This section determines the biaxial strain in the (001) plane for which the density of YAs (rock salt) is 5.628 g/cm³ within 0.020 g/cm³. All runs use PET-OMat-S in UPET 0.3.1. Runs are available at -4.5, -3, -1.5 and 0 % and at no intermediate or further settings.

At 0 %, the first calculation gives 5.491 g/cm³. Because stretching a crystal usually lowers its density, a value that is too low indicates which side to search. The next setting was −3 %, and the result was 5.789 g/cm³. A linear estimate from the last two results gives about −1.4 %. The closest setting that can be used is −1.5 %, and it gives 5.636 g/cm³. Since this is close enough to 5.628 g/cm³, the search is complete.